Among 8 crystals of two elements, a crystal with a mean nearest-neighbour distance of 2.18 Å ± 0.02 Å is sought. Candidates are calculated one by one with LDA in VASP.

The following table gives the mean atomic mass, known beforehand, for every candidate.

| candidate | structure | mean atomic mass (u) |
|---|---|---|
| NbRu | CsCl type | 97 |
| SnSe2 | I4/mcm | 92 |
| In3Rh | P4_2/mnm | 112 |
| ZrSe2 | P2_1/c | 83 |
| Be3Cu | C2/m | 23 |
| SnC | P6_3mc | 65 |
| BiO2 | P4_2/mnm | 80 |
| LaI | NiAs type | 133 |

In earlier results for crystals of two elements, mean atomic mass and mean nearest-neighbour distance mostly rise together, with a higher mean atomic mass corresponding to a larger mean nearest-neighbour distance. Candidates are chosen accordingly. Starting with NbRu gives 2.70 Å. Above target, so the next choice is SnC, with a lower mean atomic mass of 65 u. It yields 2.17 Å. This meets the target within the tolerance, and the search among the crystals ends here.